This section searches 11 crystals of space group Cm for one with a minimum direct gap of 2.8 eV, within 0.1 eV, calculating one candidate at a time with r2SCAN in VASP. The crystal structures were relaxed with PBEsol before these calculations. Already available for all candidates is the mean atomic mass, listed here.

```
candidate    mean atomic mass (u)
Sc2AlBN4                    22.97
Zr3HfO8                     48.35
In7As3P4                    82.31
Al3In2BN6                   33.79
Mg3HgO4                     42.19
K3TaNb2O9                   41.87
AlGaTe3                     95.90
MgZn2CdSe4                  72.92
Cd5PbSe3S3                  91.86
Bi3SbTe3Se3                136.84
AlGa2InAs4                  72.62
```

Since earlier results for crystals of space group Cm show a smaller minimum direct gap mostly where the mean atomic mass is higher, the candidates are chosen with this in mind.

A first calculation, for Bi3SbTe3Se3, yields a minimum direct gap of 0.3 eV. For In7As3P4, chosen for its lower mean atomic mass of 82.31 u after a result that was too low, the calculation gives 0.7 eV. Since the result is too low, the next candidate has a lower mean atomic mass. Al3In2BN6, with 33.79 u, gives 2.0 eV. The next candidate, Sc2AlBN4, has a lower mean atomic mass (22.97 u), as the last result was too low. It gives 2.8 eV. That is close enough to 2.8 eV, so the search stops after four runs.